For Si3Ge3N8 (Imm2), we look for the share of Ge replaced by Hf at which the volume per atom comes to 9.89 Å³, within 0.10 Å³. Each run is a calculation with PET-OMat-S in UPET. Calculations are available only at the following settings: 0, 33.3, 66.7 and 100 %.

The search begins at 66.7 %, where the result is 10.77 Å³. The result is too high, but one run says nothing about the direction. A second run at 0 % gives 9.29 Å³. From a straight line through the two most recent results, the target lies at about 27 %. So the next run is at 33.3 %, the nearest available setting. It gives 9.95 Å³. The result lies within the tolerance, so no further runs are needed.